The aim was to find, among 11 crystals of space group P3m1, a crystal with a maximum zone-centre phonon frequency without LO shift of 627.42 cm⁻¹ within 20.00 cm⁻¹. Calculations used SevenNet-l3i5 in SevenNet, one candidate after another.

The candidates and their volume per atom, taken from earlier calculations, are given below.

| candidate | volume per atom (Å³) |
|---|---|
| RbAgGeF6 | 17.077 |
| Zn3CdSe2S2 | 23.313 |
| NbVC | 12.759 |
| HfTiCN | 11.206 |
| ZnCdTe2 | 33.022 |
| Ti2NbMo3N6 | 10.217 |
| HfNbCrN3 | 10.475 |
| BaTiS3 | 23.902 |
| Si5Sn | 22.692 |
| ZrHfCN | 12.599 |
| In3SbAs2 | 31.960 |

We guided the choice by a trend seen in earlier results for crystals of space group P3m1. Those with a larger volume per atom mostly show a lower maximum zone-centre phonon frequency without LO shift. The first calculation, for BaTiS3, gives 356.58 cm⁻¹. The value is too low. The next candidate, NbVC, has a smaller volume per atom of 12.759 Å³ and gives 611.95 cm⁻¹. Its value matches 627.42 cm⁻¹ within the tolerance, so this crystal is the one we looked for.